**The strain along [110] under uniaxial stress at which NbC (rock salt) reaches a target Drude plasma energy**

I looked for the strain along [110] under uniaxial stress at which the Drude plasma energy of NbC (rock salt) reaches 7.516 eV, within 0.006 eV, by calculating it with PBEsol in the unnamed code. Only -1.2, 0, +1.2 and +2.4 % can be used as settings.

At −1.2 %, the first calculation yields 7.631 eV. First run: an extreme setting, and the value is too high. There is nothing further out in that direction, so the search moves the other way. +1.2 % gives 7.557 eV.

Drawing a straight line through the two most recent results puts the target at roughly +2.5 %. The nearest setting I can use is +2.4 %. It gives 7.517 eV. This is within the tolerance of the target, so I stopped the search here.

All runs discussed above are listed in the table that follows, from first to last.

| strain (%) | Drude plasma energy (eV) |
|---|---|
| −1.2 | 7.631 |
| 1.2 | 7.557 |
| 2.4 | 7.517 |